Which of the films that contain oxygen has the wanted electron affinity

Among 10 films that contain oxygen, we look for an electron affinity of 4.477 eV, within 0.100 eV. Calculations with PBEsol in Quantum ESPRESSO 7.5 handle one candidate at a time.

For each candidate, the band gap comes from earlier calculations. They are listed below.

| candidate | crystal structure | film | band gap (eV) |
|---|---|---|---|
| BaCaZr2O6(100) | Imm2 | 5.8 Å | 3.5 |
| MgZn4O5(100) | I-4 | 7.2 Å | 1.3 |
| PdAs2O6(11-20) | P-31m | 4.9 Å | 1.7 |
| ZrSi3O8(010) | Cmmm | 9.5 Å | 2.3 |
| KClO3(010) | P2_1/m | 5.6 Å | 5.5 |
| La2ScAlO6(11-20) | R-3 | 11.1 Å | 3.8 |
| MgBeO2(11-20) | P3m1 | 10.5 Å | 3.5 |
| GaHO2(010) | Pnma | 6.0 Å | 3.0 |
| NaHO(010) | P2_1/m | 6.7 Å | 2.7 |
| Mg4ZnO5(001) | Immm | 14.9 Å | 1.9 |

Past calculations on films that contain oxygen point to a trend. A larger band gap mostly comes with a smaller electron affinity. This guides the choice of candidates.

The first calculation is for NaHO(010). It yields 1.457 eV. The result is too low. The next pick is MgZn4O5(100), with a smaller band gap of 1.3 eV. It returns 4.694 eV. A straight line through the last two results puts the target at a band gap of about 1.4 eV. Of the candidates left, PdAs2O6(11-20) comes nearest, at 1.7 eV. It gives 5.725 eV. With PdAs2O6(11-20), the value went the wrong way. The band gap clearly does not tell the whole story. We continue. Since the value is too high, the next candidate should have a larger band gap. That is ZrSi3O8(010), at 2.3 eV, and it yields 4.416 eV. The result for ZrSi3O8(010) is 4.416 eV, which meets the target of 4.477 eV. The search needed four runs.